Finding the pressure that gives MgZnIn4O8 (F-43m) a chosen volume per atom

For MgZnIn4O8 (F-43m), what pressure gives a volume per atom of 12.260 Å³ within 0.040 Å³? Calculations with PET-OMat-S+D3(BJ), done in UPET 0.3.1, will tell us. Keep in mind that the search is limited to the settings 0, 3, 6 and 9 GPa, because runs can only be carried out at these.

A first run at 0 GPa returns 12.987 Å³. The result so far is too high. Since pressure lowers the volume per atom, the next setting should lie on the side that corrects this, so we ran 3 GPa, which gave 12.718 Å³. A straight line through the last two runs reaches the target at about 8.1 GPa. The nearest available setting is 9 GPa, which gives 12.269 Å³. That is close enough to the target of 12.260 Å³, and no further runs were needed. In total the search took three runs.

To see the runs side by side, the table below gives each of them in the order it was carried out.

```
pressure (GPa)	volume per atom (Å³)
0	12.987
3	12.718
9	12.269
```